## Matching a wanted Young's modulus within crystals of space group Imm2

I wanted to find, among 13 crystals of space group Imm2, one with a Young's modulus of 59.54 GPa give or take 7.00 GPa. Each candidate was calculated in turn with PBE in VASP 6.6.1. Earlier calculations give the volume per atom of each candidate, listed in the table below.

```
candidate     volume per atom (Å³)
Al2In3Sb3As2                  31.1
Al2InAs3                      25.3
Al3Sb2As                      27.9
BeCd2Se2S                     23.7
TaNbN2                        10.9
Ga5SbP4                       22.4
YScInN3                       13.1
Al2GaAsN2                     14.1
Al3Ga2As2P3                   21.9
Ga3AsP2                       21.7
Al3AsP2                       21.7
Zn5TeSeS3                     22.6
TiSnP2N6                      13.6
```

Among crystals of space group Imm2, a larger volume per atom has mostly gone with a lower Young's modulus in earlier results. I relied on that when picking candidates. For Al3Ga2As2P3, my first candidate, the Young's modulus is 112.53 GPa. With the value too high, the next candidate is BeCd2Se2S, with a larger volume per atom (23.7 Å³). It yields 59.68 GPa. So this is the crystal I was looking for.